**Search over biaxial strain in the (0001) plane for the Fermi velocity of TaWN2 (P3m1)**

TaWN2 (P3m1): vary biaxial strain in the (0001) plane until the Fermi velocity is 2.842 ×10⁵ m/s (tolerance 0.040 ×10⁵ m/s). Calculated with LDA using SIESTA. Input structures: relaxed with PBE. Runs are available only at 0, +1.5, +3 and +4.5 %.

Run 1, at 0 %: 2.724 ×10⁵ m/s.

Result of the first run is below the target. That run already sat at the limit of the range, so the search can only move one way. +1.5 % gives 2.942 ×10⁵ m/s. Between 0 % and +1.5 %, which are neighbours among the available settings, the result passes 2.842 ×10⁵ m/s, but neither run is within tolerance. Best available: +1.5 %, 2.942 ×10⁵ m/s. Estimated crossing by linear interpolation: about +0.8 %.